Search over biaxial strain in the (111) plane for a target strain normal to the plane in Li2O (antifluorite)

We search for the biaxial strain in the (111) plane at which the strain normal to the plane of Li2O (antifluorite) reaches 1.3 % within 0.1 %, using MACE-MPA-0+D3(BJ) calculations in MACE. The available settings are limited to -1.6, -0.8, +0.8 and +1.6 %.

The search begins at -0.8 %, which gives 0.6 %. We know that a crystal that is stretched in a plane usually gets thinner across it. As the present value is too low, the search continues with -1.6 % and obtains 1.3 %. This lies within the tolerance of the target, and the search ends here.